# Reaching a target maximum zone-centre phonon frequency without LO shift in HfAlPd2 (Heusler) by varying the pressure

The question addressed by these LDA calculations in GPAW is at which pressure the maximum zone-centre phonon frequency without LO shift of HfAlPd2 (Heusler) equals 255.4 cm⁻¹, within a tolerance of 2.0 cm⁻¹. Runs can be performed at 0, 4, 8 and 16 GPa, and at no settings in between.

The search begins at 0 GPa, with a result of 243.2 cm⁻¹. The opening run sat at one end of the available settings, and the value it produced was too low. The remaining candidates all lie on one side, so 8 GPa comes next. Its result is 265.2 cm⁻¹. A straight line through the last two runs reaches the target at about 4.4 GPa. The nearest available setting is 4 GPa, which gives 254.7 cm⁻¹. The result lies within the tolerance, and the search is complete after three runs.

The table below lists all runs described above, in the order in which they were made.

| pressure (GPa) | max. phonon at Γ, no LO shift (cm⁻¹) |
|---|---|
| 0 | 243.2 |
| 8 | 265.2 |
| 4 | 254.7 |